Target: a maximum atomic spin moment of 6.905 μB, within 0.010 μB, from a pool of 13 crystals that contain gadolinium. Each run covers one candidate, using PBEsol in the unnamed plane-wave code.

From earlier calculations, the mean nearest-neighbour distance of every candidate is already known:

| candidate | structure | mean nearest-neighbour distance (Å) |
|---|---|---|
| Gd2I2NCl | P-4m2 | 2.8595 |
| GdYGe2 | Amm2 | 2.8027 |
| Gd2CuO4 | I4/mmm | 2.1156 |
| Gd4BiSbN4 | P4/mmm | 2.5000 |
| Gd3YCu2O8 | Amm2 | 2.1042 |
| Gd2SbO2 | I4/mmm | 2.4856 |
| GdCo4Ni | Cmmm | 2.4470 |
| Gd4BiSbO4 | P4/mmm | 2.4901 |
| GdScO3 | Pnma | 2.1150 |
| GdYCuO4 | Cmcm | 2.0987 |
| GdY3Ti4O12 | Pm | 2.0563 |
| ThGd2Fe9 | R3m | 2.5447 |
| LaGdY10 | Cm | 3.4907 |

The choice is guided by earlier results for crystals that contain gadolinium: where the mean nearest-neighbour distance is larger, the maximum atomic spin moment is mostly larger as well.

We start with GdYGe2, which gives 6.999 μB. Above target, so we choose a smaller mean nearest-neighbour distance. Gd4BiSbN4 (2.5000 Å) gives 6.715 μB. Too low. Moving to a larger mean nearest-neighbour distance, we try ThGd2Fe9 (2.5447 Å) and get 6.807 μB. The search ends without a match. Going by the results so far and the rule that guided the search, the wanted crystal should have a mean nearest-neighbour distance between 2.5447 Å and 2.8027 Å, but none of the untried candidates falls in that range. The closest result came from GdYGe2, at 6.999 μB.